Calculations with PET-OMAD-S, performed in UPET, are used to determine the biaxial strain in the (001) plane at which SnO2 (rutile) attains a density of 6.969 g/cm³, within 0.020 g/cm³. Results may be obtained at -4.5, -3, -1.5 and 0 %, but not at intermediate or other settings.

The search begins at 0 %, where the result is 6.849 g/cm³. At this stage the result was too low. It is known that stretching a crystal usually lowers its density. Accordingly, the search moved to -3 %, where the calculated value was 7.111 g/cm³. A straight line through the last two runs reaches the target at about -1.4 %. The nearest available setting, -1.5 %, gives 6.981 g/cm³. This result lies within the tolerance, and the search ended.